The question addressed here is at which biaxial strain in the (100) plane the in-plane stress of NbWS4 (Cm) comes to 3.37 GPa within 0.60 GPa. Calculations with PBE+D3(BJ) in VASP 6.6.1 provide the answer. Runs can be carried out at -2.4, -1.2, +1.2 and +2.4 %, and at no other setting.

At +2.4 %, the initial run gives 5.91 GPa.

Physical reasoning fixes the next step. The present value is too high, and more stretching needs more tensile stress, so the search continues with +1.2 %, giving 3.07 GPa. The result therefore matches the target of 3.37 GPa within the tolerance, and no further runs are needed.